The aim is an electronic permittivity of 3.163 (tolerance 0.020) for Rb2SnBr6 (Fm-3m), to be reached by varying the share of Br replaced by Cl. Calculations use PBEsol in VASP 6.6.1. Calculations are available only at 33.3, 66.7, 83.3 and 100 %.

The search begins at 33.3 %, with a result of 3.378. The opening run at the edge of the range produced a value that is too high. With one side excluded, the search continues at 66.7 %, which yields 3.159. The search is complete after two runs, since this value matches the target within the tolerance.